This section determines the pressure for which Al2GaIn4P7 (R3m) attains a lattice parameter c of 68.6230 Å, to within 0.0300 Å, using PBEsol calculations in VASP. For this question, the available settings are 0, 0.5, 1 and 2 GPa. Runs at any setting in between cannot be made.

At 0 GPa, the first run gives a value of 69.1916 Å. Pressure usually shortens the lattice parameters, as is known from physics. With the current value too high, this fixes the side on which the next setting lies, and 0.5 GPa was therefore run. Its result was 69.0451 Å. The last two runs define a straight line that crosses the target at about 1.94 GPa. Of the available settings, 2 GPa is closest, and it yields 68.6265 Å. This result lies close enough to the target, so no further runs are needed.